### Exercise: setting the mean nearest-neighbour distance of Pd (fcc) by changing the pressure

Using MEAM in LAMMPS 22 Jul 2025, we search for the pressure at which the mean nearest-neighbour distance of Pd (fcc) equals 2.7247 Å within 0.0010 Å. The available runs cover 0, 1.5, 3, 4.5 and 6 GPa, and no other settings.

We start at 0 GPa and get 2.7500 Å. So far the value is too high. Since pressure usually brings the atoms closer together, the next run uses 1.5 GPa, which gives 2.7431 Å. Fitting a straight line through the last two runs gives about 5.5 GPa for the target. The next run is therefore at 6 GPa, the nearest available setting, and gives 2.7242 Å. This lies within the tolerance of the target, so no further runs are needed.